Which of the crystals of space group I4/m has the wanted minimum direct gap

The question is which of 12 crystals of space group I4/m has a minimum direct gap of 5.07 eV, within 0.10 eV. I calculated the minimum direct gap with r2SCAN+D3(BJ) in the unnamed plane-wave code, one candidate at a time. The table below lists the formation energy of each candidate, as known from earlier calculations.

```
candidate	formation energy (eV/atom)
NbCl5	-1.450
Sc2ZnSiO6	-2.903
Sr2HfSnO6	-3.134
Sr2MgMoO6	-2.949
ZnAl2SiO6	-2.145
Sr2ZnMoO6	-2.635
Sr2CaMoO6	-2.965
Sr5TeSe4	-2.325
ZnGa2SiO6	-1.756
NbBr5	-1.126
NbF5	-3.263
ZnIn2SiO6	-1.916
```

The earlier results for crystals of space group I4/m point to a trend: a higher formation energy mostly goes along with a smaller minimum direct gap. That's what guides the choice here. The first calculation is for ZnIn2SiO6. It gives 1.39 eV. The value falls short, so the search moves to a lower formation energy. NbF5, with -3.263 eV/atom, comes out at 5.05 eV. This one meets the target of 5.07 eV, so the search ends here after two runs.